# Setting the mean nearest-neighbour distance of CoSe (NiAs type) by pressure

At which pressure does the mean nearest-neighbour distance of CoSe (NiAs type) reach 2.4299 Å, within 0.0030 Å? PET-OMat-S calculations in UPET 0.3.1 are used to find out. Runs are available only at 0, 2, 4 and 8 GPa.

A first calculation at 0 GPa yields 2.4611 Å. The current value is too high, and pressure usually brings the atoms closer together. This points to 4 GPa as the next setting. It gives 2.4304 Å. The value falls inside the tolerance, and the search ends here.